Our target is an ionisation energy of 5.893 eV for CdSiP2 (I-42d), within 0.009 eV. We vary the thickness of a film with (110) faces and calculate each setting with HSE06 in the unnamed code. We restrict the search to 6, 10, 14 and 18 Å, since these are the only settings at which a run is possible.

We start with 6 Å and obtain 5.760 eV. Our first choice is the setting at one end of the range, and the result is too low. Only one side is left to search. We continue with 10 Å, which gives 5.888 eV. The result matches 5.893 eV within the tolerance, which ends the search.